The aim is to find the share of Si replaced by Ge at which ZnIr2Si2 (P-3m1) has a lattice parameter c of 5.496 Å, within 0.010 Å. The lattice parameter c is calculated with PBE in VASP 6.6.1. Calculations are available only at 0, 8.33, 16.67 and 25 %.

We start at 8.33 %, which gives 5.328 Å. The value is below the target. Since a single run gives no direction, a second run follows at 25 %, with 5.279 Å. The wrong direction was taken. At 0 %, on the other side, the value is 5.495 Å. The result lies within the tolerance, so the search stops here.